The search looks among 15 crystals of four elements for one with a band gap of 1.21 eV, to within 0.10 eV. Candidates are calculated one after the other with PBEsol in ABINIT. For each candidate, the formation energy is already known from earlier calculations:

| candidate | structure | formation energy (eV/atom) |
|---|---|---|
| Al3NiPtRh | P4mm | -0.89 |
| ScAl2In3N6 | Cm | -0.73 |
| Sc2BiClO4 | P4/mmm | -2.53 |
| TiSnSe4O12 | P-1 | -1.33 |
| Ta2NbSiC2 | I4mm | -0.36 |
| Mg2TiGeO6 | R3 | -2.57 |
| Sc3Ga2InN6 | P2/m | -1.02 |
| Li2Ta2PbO7 | I4/mmm | -2.51 |
| Sr2TiSnO6 | Pmm2 | -2.75 |
| TiTa2VSi8 | Cm | -0.43 |
| Ti2Al3IrRu4 | P4mm | -0.78 |
| BeSn2PbAs4 | I-4 | 0.06 |
| SnPb2SeS2 | P-3m1 | -0.51 |
| TiGe2SnO6 | Fm-3m | -1.55 |
| Sr2HfTiO6 | P4/mbm | -3.36 |

The choice is guided by a trend seen in earlier results for crystals of four elements: those with a higher formation energy mostly show a smaller band gap. The search starts with SnPb2SeS2, whose band gap comes out as 0.00 eV. That is too low, so a crystal with a lower formation energy comes next: TiGe2SnO6, whose formation energy is -1.55 eV/atom. It gives 1.83 eV. A linear estimate places the target at a formation energy of about -1.20 eV/atom. The nearest candidate still available is TiSnSe4O12, with -1.33 eV/atom, and its result is 2.70 eV. The result for TiSnSe4O12 does not follow the rule of thumb and lies further from the target. Other factors besides the formation energy play a part, and the search goes on. To bring the value down, a crystal with a higher formation energy is chosen: ScAl2In3N6, at -0.73 eV/atom. It gives 1.16 eV. This is the crystal the search was looking for, found after four runs.